### CsRbSc2Se4 (C2/m): setting the volume per atom by strain along [001] under uniaxial stress

At which strain along [001] under uniaxial stress does the volume per atom of CsRbSc2Se4 (C2/m) reach 28.849 Å³, within 0.010 Å³? Calculations with PBE in VASP answer this. Sampling is restricted to -1.5, -1, -0.5 and 0 %, with nothing in between.

A first calculation at -0.5 % returns 28.920 Å³. The value so far is too high. Since stretching a crystal usually gives it more volume, the next run moves to -1.5 %, which gives 28.772 Å³.

From the last two results, a straight line suggests roughly -0.98 %. The nearest choice is -1 %, which gives 28.846 Å³. The target of 28.849 Å³ is met within the tolerance, and the search is complete after three runs.